Searching crystals of space group Pm for a wanted effective hole mass

Using PW91 in GPAW 26.7.0, the effective hole mass was calculated for one candidate at a time, to find which of 8 crystals of space group Pm reaches 0.246 mₑ, within 0.020 mₑ. Be aware that the structures were not relaxed with the same method. The relaxation was done earlier with r2SCAN. Previous calculations already provide the band gap for all candidates. They are collected in the table.

| candidate | band gap (eV) |
|---|---|
| Mg3ZnCd4Te5Se3 | 0.9 |
| AlGaInBP4 | 0.7 |
| Mg4Cd4Te5Se3 | 1.1 |
| Mg2Zn2Cd4Te5Se3 | 0.7 |
| TiSn2Pb3O9 | 1.8 |
| Zn4Cd4Te5Se3 | 0.6 |
| Ge2Sn6Te2Se5S | 0.8 |
| MgZn3Cd4Te5Se3 | 0.7 |

Earlier data on crystals of space group Pm point the way here. Those with a larger band gap mostly show a larger effective hole mass. A first calculation for Ge2Sn6Te2Se5S yields an effective hole mass of 0.804 mₑ. The result lies above the target. We therefore moved to a smaller band gap and tried Zn4Cd4Te5Se3 (0.6 eV), which gives 0.177 mₑ. The value falls short, which points to a crystal with a larger band gap. Next is AlGaInBP4 (0.7 eV), giving 0.259 mₑ. This crystal meets the target of 0.246 mₑ and is the one we wanted. The search took three runs.